Exercise: which of 13 crystals of two elements has a minimum direct gap of 3.9 eV, within 0.2 eV? The minimum direct gap is calculated one candidate at a time with PBEsol+SOC in Elk 10.4.9. Structural relaxation was carried out separately, with PBEsol, prior to these calculations. The table lists the known mean atomic mass of every candidate.

\begin{tabular}{lrr}
\hline
candidate & structure & mean atomic mass (u) \\
\hline
NaI & rock salt & 74.9 \\
Na2Se & antifluorite & 41.7 \\
CdSe & zinc blende & 95.7 \\
BeO & zinc blende & 12.5 \\
Rb2Se & antifluorite & 83.3 \\
Ca2Si & antifluorite & 36.1 \\
NaBr & rock salt & 51.4 \\
BAs & zinc blende & 42.9 \\
NaCl & rock salt & 29.2 \\
BeS & zinc blende & 20.5 \\
Li2Se & antifluorite & 31.0 \\
BaS & rock salt & 84.7 \\
K2Se & antifluorite & 52.4 \\
\hline
\end{tabular}

Earlier results for crystals of two elements show that those with a higher mean atomic mass mostly have a smaller minimum direct gap. This guides the choice of the next candidate. The first candidate is BaS. Its minimum direct gap comes out as 2.0 eV. This is too low, so a crystal with a lower mean atomic mass is tried next: NaBr, whose mean atomic mass is 51.4 u. It gives 3.9 eV. The search therefore ends with this crystal.